Among 13 films that contain tin, the target is a surface energy of 2.07 J/m² to within 0.05 J/m². Calculations use PBEsol in Quantum ESPRESSO 7.5 and treat one candidate at a time.

The candidates and their mean nearest-neighbour distances, as obtained in earlier calculations, are as follows.

```
candidate,crystal structure,film,mean nearest-neighbour distance (Å)
CoCu3Sn4(10-10),P-3m1,10.4 Å,2.549
Ba2Sn(010),Pnma,11.1 Å,3.423
SnO2(001),rutile,8.0 Å,2.008
SnPb(11-20),R-3m,10.2 Å,3.199
Sn2SeS(11-20),R-3m,4.1 Å,2.651
Sn3N4(0001),P6_3/m,3.4 Å,2.016
LiAuSn2(10-10),P-3m1,15.0 Å,2.677
Ni6Cu2AuSn3(10-10),P-3m1,7.3 Å,2.480
CuAu3Sn4(100),C2/m,16.1 Å,2.666
HfSnO4(010),P2_1/c,9.6 Å,2.011
ZnSnSb2(110),I-42d,8.9 Å,2.668
SnPbTe2(110),P4/mmm,6.4 Å,2.944
CdNiSn2(10-10),P-3m1,3.7 Å,2.587
```

Among films that contain tin, a larger mean nearest-neighbour distance has mostly gone with a lower surface energy in earlier results, and the search uses this as a guide. For LiAuSn2(10-10), the first candidate, the surface energy comes out at 0.76 J/m². The result falls short of the target. Moving to a smaller mean nearest-neighbour distance, we take SnO2(001) (2.008 Å), which gives 2.07 J/m². With this result the crystal in question is found, after two runs.